### Selection from films that contain copper for a given surface energy

Looking among 9 films that contain copper for a surface energy of 1.76 J/m² within 0.02 J/m². Surface energy is calculated for one candidate at a time, with EAM in LAMMPS. Each candidate already has a calculated mean nearest-neighbour distance, listed below.

\begin{tabular}{lrrr}
\hline
candidate & crystal structure & film & mean nearest-neighbour distance (Å) \\
\hline
CoNi2Cu(110) & P4mm & 7.1 Å & 2.4842 \\
Al2Cu(11-20) & CdI2 type & 5.7 Å & 2.5226 \\
TiCu(100) & Pnma & 10.4 Å & 2.7026 \\
Cu3Pt(100) & P2/m & 4.2 Å & 2.3894 \\
AlNiCu(11-20) & P3m1 & 6.7 Å & 2.5214 \\
Co3NiCu2(100) & C2/m & 8.3 Å & 2.4820 \\
Al4Cu3(100) & C2/m & 4.4 Å & 2.5216 \\
CoCu3(110) & Fm-3m & 4.1 Å & 2.4506 \\
AlCu2Ag2(11-20) & R3m & 8.4 Å & 2.6100 \\
\hline
\end{tabular}

Among films that contain copper, a larger mean nearest-neighbour distance has mostly gone with a lower surface energy in earlier results. The choice follows this.

The first candidate, AlNiCu(11-20), gives 1.53 J/m². The result is too low, so Co3NiCu2(100) follows, its mean nearest-neighbour distance smaller at 2.4820 Å. Result 1.75 J/m². That meets the target. The search ends with this crystal after two runs.